The aim was to find which of 13 crystals of two elements has a minimum direct gap of 1.332 eV, within 0.200 eV. Candidates were calculated one after another using PBE+D3(BJ) in GPAW. All structures were first relaxed with PBEsol, a method other than the one used here.

For all candidates, the mean atomic mass is known in advance, as listed below.

```
candidate    structure  mean atomic mass (u)
Al2O3             R-3c                  20.4
HgTe            P3_121                 164.1
Sr2Si             Pnma                  67.8
La2O3            P-3m1                  65.2
AlN        zinc blende                  20.5
SiSe2               C2                  62.0
LiI          CsCl type                  66.9
SiO2            P3_221                  20.0
SiO2            C222_1                  20.0
Al2O3             C2/m                  20.4
BN         zinc blende                  12.4
SnS2             Fd-3m                  60.9
TeO2          P4_32_12                  53.2
```

In earlier results for crystals of two elements, crystals whose mean atomic mass is higher mostly have a smaller minimum direct gap. We rely on this trend when selecting candidates.

The first calculation, for SiO2 (P3_221), gave 6.188 eV.

With the result above the target, we turned to Sr2Si, whose mean atomic mass of 67.8 u is higher. It yielded 0.335 eV.

A straight line through the last two results puts the target at a mean atomic mass of about 59.7 u. Of the remaining candidates, SnS2 comes nearest, at 60.9 u, and it gave 1.266 eV.

It is therefore the crystal that was looked for. The search required three runs.